The question is which of 8 crystals that contain calcium has a maximum zone-centre phonon frequency without LO shift of 323 cm⁻¹, within 10 cm⁻¹. Candidates were calculated one after another with PBE using SIESTA 5.4.2. Known values of mean atomic mass for the candidates are given in the table.

| candidate | structure | mean atomic mass (u) |
|---|---|---|
| CaZnO2 | P-6m2 | 34.4 |
| Ca4Li2CdHg | R-3m | 60.9 |
| Ca4Li2CdAg | R-3m | 49.3 |
| Sr2Ca2Bi2O | Imm2 | 98.5 |
| Ca2Sn | antifluorite | 66.3 |
| CaSi2 | R-3m | 32.1 |
| CaZn2P2 | P-3m1 | 46.6 |
| CaO2 | I4/mmm | 24.0 |

Among crystals that contain calcium, a higher mean atomic mass has been found in earlier results to go mostly with a lower maximum zone-centre phonon frequency without LO shift, and the choice of candidates was guided accordingly.

For CaO2, the first candidate, the calculation gave 854 cm⁻¹.

This result is too high, so a candidate with a higher mean atomic mass was taken next: Sr2Ca2Bi2O, with a mean atomic mass of 98.5 u. It gave 324 cm⁻¹.

Since the result corresponds to the target of 323 cm⁻¹, this crystal was taken as the one sought.